Objective: find the pressure at which the volume per atom of AlSb (R-3m) reaches 20.995 Å³ within 0.100 Å³. Each run is a PBEsol calculation in VASP. Runs are available only at the following settings: 0, 2, 4 and 8 GPa.

The first run is made at 0 GPa and gives 22.273 Å³.

As pressure lowers the volume per atom, a value that is too high indicates on which side to continue. The next run uses 4 GPa and yields 21.060 Å³. This is within the tolerance, and the search ends.